This search asks at which biaxial strain in the (0001) plane the maximum zone-centre phonon frequency without LO shift of NaCrS2 (R-3m) reaches 312 cm⁻¹, within 1 cm⁻¹. MACE-MPA-0 calculations in MACE 0.3.16 answer it. The data set contains runs at -3, -2, -1 and 0 % only.

We start at -1 % and obtain 304 cm⁻¹. Too low, but one run leaves the direction unknown. We therefore run at -2 %, which yields 309 cm⁻¹.

Drawing a straight line through the last two results, we expect the target at about -2.6 %. The run at -3 %, the nearest option, yields 314 cm⁻¹. Between -3 % and -2 % the result passes the target of 312 cm⁻¹, but both values stay outside the tolerance and no further setting is available. The best result is 314 cm⁻¹, at -3 %. A straight line through the two results reaches the target at about -2.6 %.